The search covers 10 lead-doped crystals that contain sulfur. Sought: a substitution energy of 0.932 eV within 0.090 eV, calculated with r2SCAN in the unnamed plane-wave code, one candidate per run. Distance to the site's neighbours of each candidate, from earlier calculations:

```
candidate,crystal structure,defect,mean distance to neighbours (Å)
Ga2TeS2,I4_1md,"Pb-doped, cell of 30 atoms",2.7990
AlAgHg2S4,I-42m,"Pb-doped, cell of 40 atoms",2.8502
Ga2S3,Cc,"Pb-doped, cell of 30 atoms",2.6790
Cu2ZnSnS4,I-4,"Pb-doped, cell of 32 atoms",2.7529
ZnS,P6_3mc,"Pb-doped, cell of 32 atoms",2.7211
InCd2AgS4,I-42m,"Pb-doped, cell of 40 atoms",2.6761
HgS,zinc blende,"Pb-doped, cell of 32 atoms",2.8102
CuAsS,Pnma,"Pb-doped, cell of 48 atoms",2.7039
Co2NiS4,I4_1/amd,"Pb-doped, cell of 28 atoms",2.5914
Cu3AsS4,Pmn2_1,"Pb-doped, cell of 32 atoms",2.8079
```

Among lead-doped crystals that contain sulfur, those with a larger distance to the site's neighbours have mostly had a lower substitution energy in earlier results. The choice follows this trend.

First run on Pb-doped Cu2ZnSnS4: 1.890 eV. The result is too high. The next candidate is Pb-doped HgS, with a larger distance to the site's neighbours of 2.8102 Å. It gives −0.300 eV. The last two results, joined by a straight line, place the target near a distance to the site's neighbours of 2.7780 Å. Of the remaining candidates, Pb-doped Ga2TeS2 (2.7990 Å) is closest. Result 1.683 eV. Since the value is above the target, Pb-doped Cu3AsS4 follows, with its larger distance to the site's neighbours of 2.8079 Å. It gives 0.924 eV. That matches the target within tolerance. The search ends with this crystal.